Searching crystals that contain oxygen for a target band gap

The aim is to find, among 9 crystals that contain oxygen, a crystal whose band gap is 0.962 eV within 0.040 eV. We use LDA (VWN) in FLEUR MaX-R8.1 and calculate one candidate at a time. The crystal structures were relaxed beforehand with rVV10. We already know the mean atomic mass of all candidates. It is listed here.

```
candidate         mean atomic mass (u)
NiO (P4/nmm)                     37.35
Pt2SeSO2 (Pm)                    88.86
PtSeO (P3m1)                     96.68
MgO (P4/mmm)                     20.15
CdSnO2 (P4mm)                    65.78
GeO (P4/nmm)                     44.31
Lu2Ge2O5 (P-3m1)                 63.91
PtTeO (P3m1)                    112.89
Sc2Ge2O5 (P-3m1)                 35.02
```

For crystals that contain oxygen, earlier results suggest that as the mean atomic mass rises, the band gap tends to fall. That helps in choosing which candidate to try.

The search begins with MgO. Its calculated band gap is 1.746 eV.

We need a lower value, so we choose CdSnO2 with its higher mean atomic mass of 65.78 u. It gives 0.729 eV.

A linear estimate from the last two results places the target near a mean atomic mass of 55.33 u. The closest remaining candidate is Lu2Ge2O5, with 63.91 u. It gives 0.725 eV.

The rule of thumb fails for Lu2Ge2O5, whose result lies further from the target. So the mean atomic mass is only part of the story, and we go on. Since the value is too low, we move to GeO, which has a lower mean atomic mass (44.31 u). The result is 0.996 eV.

The search ends here, since this crystal is the one sought.